Which of the crystals of two elements has the wanted longitudinal speed of sound

We search 14 crystals of two elements for one with a longitudinal speed of sound of 3.49 km/s, within 0.10 km/s. Each candidate is calculated separately with PBE+D3(BJ) in VASP.

The mean atomic mass of each candidate is already known:

```
candidate    structure  mean atomic mass (u)
GaN           wurtzite                    42
TiS2              Pa-3                    37
AsI3             P-31m                   114
InN        zinc blende                    64
TiTe2        CdI2 type                   101
ZrTe2             Pa-3                   115
ZrTe2        CdI2 type                   115
SrO          rock salt                    52
ZnSe          wurtzite                    72
CdS          rock salt                    72
MgS        zinc blende                    28
CdTe       zinc blende                   120
BaCl2            P-62m                    69
ZnO          rock salt                    41
```

Earlier results for crystals of two elements show that a higher mean atomic mass mostly goes with a lower longitudinal speed of sound. This guides the choice.

We start with AsI3, which gives 2.08 km/s. Too low. Next is ZnSe, whose mean atomic mass is lower, at 72 u. The result is 4.33 km/s. Above target. TiTe2 has a higher mean atomic mass, 101 u, and gives 3.44 km/s. The result meets the target of 3.49 km/s, so this is our crystal.